## Finding the biaxial strain in the (001) plane at which ScTaSiGeO8 (I-4m2) reaches a target minimum direct gap

Question: at which biaxial strain in the (001) plane does the minimum direct gap of ScTaSiGeO8 (I-4m2) reach 4.450 eV, within 0.010 eV? Calculations with r2SCAN in VASP 6.6.1 answer it. Runs are possible only at 0, +0.8, +1.6 and +2.4 %.

The first run, at +2.4 %, gives 4.371 eV. The opening run takes an extreme setting. Its value comes out too low, so only the settings on one side stay in play. Next is +0.8 %, which gives 4.516 eV. A linear estimate places the target at about +1.53 %. Since +1.6 % is the nearest available setting, the next run uses it and gives 4.446 eV. This meets the target of 4.450 eV within the tolerance, and the search stops.